## Biaxial strain in its plane as a control on the mean nearest-neighbour distance of TiSeS (single layer)

We want the mean nearest-neighbour distance of TiSeS (single layer) at 2.456 Å, within 0.001 Å. Calculations with PET-OMAD-S in UPET tell us which biaxial strain in its plane achieves this. Here the calculation accepts only a few settings, namely -2.4, -1.2, 0, +1.2 and +2.4 %.

We begin at -1.2 %, which gives 2.433 Å. The value so far is too low. Since stretching a crystal usually moves its atoms apart, we move to 0 %, which gives 2.441 Å. A straight line through the last two runs reaches the target at about +2.3 %. The nearest available setting is +2.4 %, which gives 2.456 Å. That value lies close enough to the target, 2.456 Å, and we stop after three runs.

The following table gathers each of these runs in the sequence we performed them.

```
strain (%)  mean nearest-neighbour distance (Å)
-1.2                                      2.433
0                                         2.441
2.4                                       2.456
```